Which pressure gives GaGeBiS4 (I-4m2) a volume per atom of 21.648 Å³, within 0.030 Å³? To find out, we calculate the volume per atom with PBEsol in CP2K 2026.2 at several settings. We can carry out runs at 0, 0.5, 1 and 1.5 GPa and at no other settings.

The first run, at 0 GPa, gives 21.837 Å³. So far the value is too high. Physics gives a clear hint here: pressure lowers the volume per atom. Following that hint, we move to 1 GPa and obtain 21.458 Å³.

A straight line through the last two runs reaches the target at about 0.50 GPa. The nearest setting available is 0.5 GPa, which gives 21.636 Å³. This result lies within the tolerance, which completes the search.

All of these runs are gathered in the table that follows, listed in the order in which they were done.

<table>
<tr><th>pressure (GPa)</th><th>volume per atom (Å³)</th></tr>
<tr><td>0</td><td>21.837</td></tr>
<tr><td>1</td><td>21.458</td></tr>
<tr><td>0.5</td><td>21.636</td></tr>
</table>